The aim here is to find the biaxial strain in the (001) plane at which the minimum direct gap of GaIn3P4 (Pmm2) equals 0.887 eV to within 0.010 eV. The calculations use PBE+D3(BJ) as implemented in GPAW with local orbitals. The structures were taken from an earlier relaxation with PBEsol. Calculations are available only at -1.5, 0, +1.5 and +3 %.

The initial run is made at 0 % and gives 0.851 eV.

The result lies below the target. To find out which way to move, a second run is made at +3 %, giving 0.587 eV.

The last step went in the wrong direction, so the next run is made on the other side, at −1.5 %. It gives 0.886 eV.

The value falls within the tolerance, which ends the search after three runs.